You wanted to know at which biaxial strain in the (11-20) plane Zn2CdTeS2 (P3m1) has a mean nearest-neighbour distance of 2.4344 Å, to within 0.0010 Å. I ran PBEsol in VASP at several settings to find out. Runs are possible at -1, -0.5, 0, +0.5 and +1 % and at no setting in between.

The run at +1 % came first, with 2.4382 Å. With the current value too high, and given that stretching a crystal usually moves its atoms apart, the sensible next step was +0.5 %. It produced 2.4337 Å.

This lands close enough to the target of 2.4344 Å, and the search ended after two runs. Interpolating between the runs, exactly 2.4344 Å would be reached at about +0.578 %.